Search over 10 crystals of three elements for a longitudinal speed of sound of 8.51 km/s, within 0.20 km/s. Method: SevenNet-l3i5. Program: SevenNet. One candidate per run.

The table below gives the mean nearest-neighbour distance of every candidate. These values come from earlier calculations.

\begin{tabular}{lrr}
\hline
candidate & structure & mean nearest-neighbour distance (Å) \\
\hline
AlSb3As4 & Pmm2 & 2.64 \\
NbAsO5 & Cc & 1.81 \\
MnFeNi & P3m1 & 2.43 \\
Hf3V2N5 & Immm & 2.16 \\
ZrVC2 & P4/mmm & 2.23 \\
Zr3C2N & I4/mmm & 2.34 \\
Ni2IrSi6 & I4/mmm & 2.37 \\
BaYO3 & Imma & 2.35 \\
ScAlSb2 & P4/mmm & 2.93 \\
Al2Cu3Ru3 & R-3m & 2.57 \\
\hline
\end{tabular}

For crystals of three elements, earlier results indicate that the longitudinal speed of sound is mostly lower where the mean nearest-neighbour distance is larger. The search uses this to decide which candidate to try.

The first candidate is Zr3C2N. Its longitudinal speed of sound is 7.96 km/s.

Below the target. A smaller mean nearest-neighbour distance is needed, so ZrVC2 comes next, with 2.23 Å. Its result is 8.48 km/s.

That matches 8.51 km/s. Search done after two runs.